PBE calculations in VASP 6.6.1 locate the share of Te replaced by Se that gives GeBiSbTe4 (single layer) a lattice parameter a of 4.1202 Å, within 0.0100 Å. We can run calculations only at 0, 25, 50, 75 and 100 %.

The first run, at 100 %, gives 4.0903 Å. Because the first run sits at an end of the range and falls short, the search continues on the one remaining side. Setting 50 % follows and yields 4.2178 Å. The runs at 50 % and 100 % enclose the target. A run at 75 %, between the two, yields 4.1547 Å. The available settings do not include one that hits the target. Settings 75 % and 100 % are adjacent and their results enclose 4.1202 Å, but both miss the tolerance. Setting 100 % gives the closer value, 4.0903 Å. A straight line through the two results crosses the target at about 88 %.

The table below gives the full sequence of runs, in the order in which we made them.

```
share replaced (%)   a (Å)
100                 4.0903
50                  4.2178
75                  4.1547
```